**Determination of the pressure that yields a prescribed lattice parameter b in ZrTiSi2 (Pmmm)**

The aim is a lattice parameter b of 3.8531 Å for ZrTiSi2 (Pmmm), with a tolerance of 0.0020 Å. The required pressure is located by a series of PBEsol calculations in VASP 6.6.1. The settings considered here are restricted to 0, 2, 4, 6 and 8 GPa.

At 0 GPa, a value of 3.8633 Å is obtained.

It is known that pressure usually shortens the lattice parameters. With the current value too high, the calculation was therefore repeated at 4 GPa, which yielded 3.8418 Å.

A linear estimate from the last two runs places the target near 1.9 GPa. The closest setting available is 2 GPa, and it yields 3.8520 Å.

This lies within the tolerance, and the search was concluded after three runs.